Task: find the biaxial strain in the (0001) plane at which the minimum direct gap of AlGa2N3 (P3m1) reaches 4.460 eV, within 0.010 eV. Calculations use PBE0 in VASP. Relaxation of the structures had been done separately with HSE06. Runs can only be made at the following settings: -2, -1, 0, +1 and +2 %.

Run 1 at 0 %: 4.520 eV. This is too high, and the direction is not yet known. A second run at +2 % gives 4.322 eV.

A straight line through the two latest points meets the target near +0.6 %, so +1 % is chosen. Result: 4.453 eV. This agrees with the target within tolerance, which ends the search.